This page records a search for the strain along [0001] under uniaxial stress at which the uniaxial stress of MgZn2CdO4 (R3m) comes to -3.028 GPa, with a tolerance of 0.300 GPa. All runs use MACE-MPA-0 in MACE. The set of possible runs is fixed: -2, -1, +1 and +2 %.

The search begins with a run at +2 %, giving 3.201 GPa.

The current value is too high. It is known that more stretching needs more tensile stress, so -1 % is the sensible next step. The run at -1 % gives -1.572 GPa.

A linear estimate from the last two runs gives about -1.9 %. The nearest setting we can use is -2 %, and it yields -3.116 GPa.

This meets the target of -3.028 GPa within the tolerance, so no further runs are needed.